We are looking for a crystal among 17 crystals of space group I4/mmm whose volume per atom is 10.239 Å³, to within 0.600 Å³. Each candidate is calculated with PET-OMat-S in UPET 0.3.1, one after the other. To guide the choice, the table gives the mean atomic mass of every candidate, which we already have.

| candidate | mean atomic mass (u) |
|---|---|
| CdCu2S2 | 60.7 |
| SrAg2Ge2 | 89.7 |
| Ta3Mo2 | 146.9 |
| Cu2PbS2 | 79.7 |
| Fe3Co2 | 57.1 |
| Hf2Cu | 140.2 |
| Sc4InN5 | 36.5 |
| V3Ni2 | 54.0 |
| LaMn4Zn8 | 67.8 |
| Cd2SnTe3 | 121.1 |
| BeCu2S2 | 40.0 |
| Li3ICl2 | 36.4 |
| CaCo2As2 | 61.6 |
| ZrIn8 | 112.2 |
| Sc3Al2N5 | 25.9 |
| Mn3Ga | 58.6 |
| MoN | 55.0 |

We let earlier results guide the search. For crystals of space group I4/mmm, those with a higher mean atomic mass have mostly shown a larger volume per atom.

Our first calculation was for BeCu2S2. Its volume per atom is 14.520 Å³.

That is too high, so the next candidate should have a lower mean atomic mass. We chose Sc3Al2N5, whose mean atomic mass is 25.9 u, and it gives 10.488 Å³.

This crystal is the one we were looking for, so the search stops here.